The task: find the biaxial strain in the (001) plane that gives Ta6O (C2/m) a volume per atom of 15.539 Å³, within 0.020 Å³. We calculate with PBEsol in VASP. The runs exist for -3, -2, -1 and 0 %, and for no other settings.

We begin with 0 %. This gives 16.006 Å³. Here stretching a crystal usually gives it more volume. Our result is too high, so −2 % is the sensible next step. It yields 15.694 Å³.

The last two runs give a linear estimate of about −3.0 %. We choose −3 %, the closest setting, and find 15.533 Å³. The result is within the tolerance, so no further run is needed.